Which of 12 germanium-doped crystals has a substitution energy of 3.72 eV, within 0.10 eV? The substitution energy is calculated for one candidate at a time with PBE in Quantum ESPRESSO. For each candidate, earlier calculations provide the distance to the site's neighbours:

```
candidate  crystal structure                                                             defect  mean distance to neighbours (Å)
AlMo6Si                 Pm-3                                         Ge-doped, cell of 32 atoms                             2.78
SiO2                P4_12_12                                         Ge-doped, cell of 24 atoms                             1.75
AlInP2                   R3m                                         Ge-doped, cell of 28 atoms                             2.43
Pd2Si                  P-62m                                         Ge-doped, cell of 27 atoms                             2.55
Si2N2O                Cmc2_1                                         Ge-doped, cell of 30 atoms                             1.82
SnAs               rock salt                                         Ge-doped, cell of 32 atoms                             2.89
RuSbAs                Pmn2_1  Ge-doped, −1% biaxial strain in the (010) plane, cell of 24 atoms                             2.56
GaPt6Bi               P4/mmm                                         Ge-doped, cell of 32 atoms                             2.80
W2MoSi6                 Immm                                         Ge-doped, cell of 27 atoms                             2.66
W3MoSi8                 P2/m                                         Ge-doped, cell of 24 atoms                             2.66
In6AsP5                 P3m1                                         Ge-doped, cell of 36 atoms                             2.63
AlInCdO4                 R3m                                         Ge-doped, cell of 28 atoms                             1.90
```

For germanium-doped crystals, earlier results point to a trend: a larger distance to the site's neighbours mostly comes with a lower substitution energy. The choice of candidates follows it.

First comes Ge-doped GaPt6Bi, whose substitution energy comes out as 0.75 eV.

This is too low, so a crystal with a smaller distance to the site's neighbours comes next: Ge-doped AlInCdO4, whose distance to the site's neighbours is 1.90 Å. It gives 3.74 eV.

With this crystal found, the search is complete after two runs.